Biaxial strain in the (0001) plane needed for a given density in Ni3N (P6_322)

For Ni3N (P6_322), the aim is to locate the biaxial strain in the (0001) plane at which the density equals 8.031 g/cm³ within 0.010 g/cm³. The runs below were done with PBE in CP2K. Calculations for this entry are available only at -2, -1, 0, +1 and +2 %.

Starting at +2 %, the calculation gives 7.757 g/cm³. Given that stretching a crystal usually lowers its density, a result that is too low calls for a move toward +1 %. The run there gives 7.824 g/cm³. A linear estimate from the last two results puts the target near −2.1 %, so the next run is at −2 %, the closest setting available, and gives 8.027 g/cm³. With this the result falls inside the tolerance, so no further runs are needed.